## Finding the right Young's modulus among crystals of space group P4/mmm that contain nitrogen

Goal: find which of 14 crystals of space group P4/mmm that contain nitrogen has a Young's modulus of 338 GPa, within 8 GPa. We calculate the Young's modulus one candidate at a time with SevenNet-l3i5 in SevenNet. From earlier calculations we already know the mean nearest-neighbour distance for every candidate. Here they are:

```
candidate  mean nearest-neighbour distance (Å)
Cr6CoRuN2                                2.040
Ti3NbN4                                  2.122
ScGaN2                                   2.213
ZrCrN2                                   2.201
Mg3BN3                                   1.770
HfNbCN                                   2.256
YScN2                                    2.365
ScAlN2                                   2.168
Mn2GaNiN                                 2.048
NbCrCN                                   2.145
ZrHfN2                                   2.286
HfVN2                                    2.190
HfTiCN                                   2.207
HfTiN2                                   2.201
```

In earlier results for crystals of space group P4/mmm that contain nitrogen, those with a larger mean nearest-neighbour distance mostly showed a higher Young's modulus. So we lean on the mean nearest-neighbour distance when choosing.

HfTiCN goes first and gives 410 GPa. The last result is above the target, so the search moves to a smaller mean nearest-neighbour distance. Mn2GaNiN, with 2.048 Å, gives 159 GPa. A straight line through the last two results puts the target at a mean nearest-neighbour distance of about 2.161 Å. Of those left, ScAlN2 (2.168 Å) is closest, and it gives 345 GPa. That matches 338 GPa within the tolerance, so this is our crystal.